The following runs, performed with SevenNet-0 in SevenNet, seek the pressure that brings the volume per atom of Al4SbAs3 (R3m) to 22.546 Å³, with a tolerance of 0.100 Å³. Calculations are available only at the following settings: 0, 2, 4 and 8 GPa.

A first calculation at 0 GPa returns 25.007 Å³. So far the result is too high. It is known that pressure lowers the volume per atom. The search therefore moves to 4 GPa, which yields 23.604 Å³. A straight line through the last two runs reaches the target at about 7.0 GPa. The nearest available setting is 8 GPa, which gives 22.515 Å³. This lies within the tolerance around the target of 22.546 Å³, and the search ends after three runs.

A complete list of the runs, arranged in the order in which they were made, is given in the table below.

```json
[
  {"pressure (GPa)": 0, "volume per atom (Å³)": 25.007},
  {"pressure (GPa)": 4, "volume per atom (Å³)": 23.604},
  {"pressure (GPa)": 8, "volume per atom (Å³)": 22.515}
]
```